# Which pressure brings the lattice parameter b of NbBi2O6 (Pbca) to a set value?

For NbBi2O6 (Pbca), find the pressure that gives a lattice parameter b of 5.30 Å, to within 0.01 Å. You compute each setting with r2SCAN in the unnamed code. You can run the calculation only at 0, 5, 10 and 20 GPa.

Run one uses 20 GPa and returns 5.13 Å. So far the result is too low. We know that pressure usually shortens the lattice parameters. This tells us which side to search, and the next run uses 5 GPa, which gives 5.30 Å. This lies within the tolerance, so the search stops.